We look for an elastic constant C11 of 25.52 GPa, within 5.00 GPa, among 9 crystals of three elements. The candidates are calculated one after the other with vdW-DF-cx, run in SIESTA. Earlier calculations provide a useful starting point. The table lists the volume per atom of every candidate.

<table>
<tr><th>candidate</th><th>volume per atom (Å³)</th></tr>
<tr><td>RbCdSb (P4/nmm)</td><td>33.69</td></tr>
<tr><td>K5ICl4 (R-3m)</td><td>33.67</td></tr>
<tr><td>NaLi2As (Heusler)</td><td>17.00</td></tr>
<tr><td>LiNbCl6 (R-3)</td><td>22.72</td></tr>
<tr><td>MgHgSe2 (R-3m)</td><td>22.37</td></tr>
<tr><td>Zn2BrN (P3m1)</td><td>17.71</td></tr>
<tr><td>Al2PN (R3m)</td><td>15.32</td></tr>
<tr><td>GaInS2 (P-6m2)</td><td>23.93</td></tr>
<tr><td>HfNiSi (half-Heusler)</td><td>15.86</td></tr>
</table>

A trend from earlier results guides the choice. Among crystals of three elements, those whose volume per atom is larger mostly have an elastic constant C11 that is lower.

The first candidate is LiNbCl6, which gives 38.79 GPa. We are above the target, so the next crystal should have a larger volume per atom. GaInS2 fits, with 23.93 Å³, and gives 88.28 GPa. For GaInS2 the value went the wrong way, although the rule of thumb said otherwise. The volume per atom alone does not decide the outcome, and we continue. We are above the target, so the next crystal should have a larger volume per atom. K5ICl4 fits, with 33.67 Å³, and gives 27.92 GPa. This crystal meets the target of 25.52 GPa. The search took three runs.